# Selection by formation energy within a set of crystals that contain hafnium

We look for a crystal among 13 crystals that contain hafnium whose formation energy is −0.71 eV/atom, to within 0.05 eV/atom. Each candidate is calculated in turn, using PET-OMat-S in UPET. Earlier calculations give the mean nearest-neighbour distance for every candidate. The following table lists them.

```
candidate    structure  mean nearest-neighbour distance (Å)
ZrHf2N4             Pm                                 2.05
Hf2VN3          P2_1/m                                 2.18
Hf2WMoN4          P4mm                                 2.18
HfTiNb2Si4          Pm                                 2.52
Hf2Ti3MoN6          Cm                                 2.13
HfAl2W3C2         P3m1                                 2.31
HfNb         CsCl type                                 2.96
HfPdRuSi2        I-4m2                                 2.48
Zr3Hf3AlSn          R3                                 2.84
Hf2TaSi2Ge4       C222                                 2.66
Zr3Hf2C5          R-3m                                 2.34
HfZn2Ga         P4/mmm                                 2.83
Hf3CN2           P-3m1                                 2.27
```

Among crystals that contain hafnium, a larger mean nearest-neighbour distance mostly goes with a higher formation energy. The search uses this rule to choose the next candidate.

We start with Hf2TaSi2Ge4. The calculation gives −0.38 eV/atom. Too high, so we move to a smaller mean nearest-neighbour distance. The candidate is HfPdRuSi2, at 2.48 Å. The calculation yields −0.70 eV/atom. This matches the target of −0.71 eV/atom within the tolerance. It is the crystal that was sought.